# Adjusting the biaxial strain in the (001) plane to reach a required volume per atom of NaNbO3 (Cmcm)

The aim is to find the biaxial strain in the (001) plane that brings the volume per atom of NaNbO3 (Cmcm) to 11.083 Å³, with a tolerance of 0.050 Å³. Runs were done with PET-MAD-S 1.6 in UPET. Runs can only be performed at the following settings: -4.5, -3, -1.5 and 0 %.

A first calculation was made at 0 %, giving 11.783 Å³. The value so far is too high. Since stretching a crystal usually gives it more volume, the next run uses -1.5 %, which gives 11.502 Å³. The direction was correct but the step was too short. At -3 %, further along, 11.239 Å³ is obtained. A straight line through the last two runs reaches the target at about -3.9 %. The nearest available setting is -4.5 %, which gives 10.983 Å³. No available setting reaches the target of 11.083 Å³ within tolerance. It is bracketed by the neighbouring settings -4.5 % and -3 %, of which -4.5 % is closer, with 10.983 Å³. From a straight line between the two results, the target would be met at about -3.9 %.

The table below lists every run mentioned above, in the sequence in which the runs were made.

```
strain (%)  volume per atom (Å³)
0                         11.783
-1.5                      11.502
-3                        11.239
-4.5                      10.983
```